**The electron affinity of CaO (rock salt) as a function of thickness of a film with (110) faces**

The task is to find the thickness of a film with (110) faces at which CaO (rock salt) has an electron affinity of 1.427 eV, to within 0.004 eV. The calculations use PBE in GPAW. The calculations can be set up for the following settings and no others: 3.4, 6.8, 10.2 and 13.7 Å.

The first run, at 6.8 Å, gives 1.471 eV. The result exceeds the target. A second run at 3.4 Å is needed to see the trend, and it yields 1.517 eV.

Moving this way made things worse, so we turn to 13.7 Å. This gives 1.429 eV. The result lies within the tolerance, and the target of 1.427 eV is met after three runs.